This search looks for the pressure at which the density of states near the Fermi level of Pt (fcc) comes to 1.722 states/eV per atom, within 0.005 states/eV per atom. Each run uses r2SCAN in VASP 6.6.1. Only the values 0, 3, 6 and 12 GPa can be sampled in the calculations.

The first run, at 0 GPa, gives 1.749 states/eV per atom. Run one used the outermost setting, and the value came out too high. The remaining settings are all on one side. The search moved to 3 GPa. This run gave 1.722 states/eV per atom. At 3 GPa, the value is 1.722 states/eV per atom. This meets the target of 1.722 states/eV per atom. The search took two runs.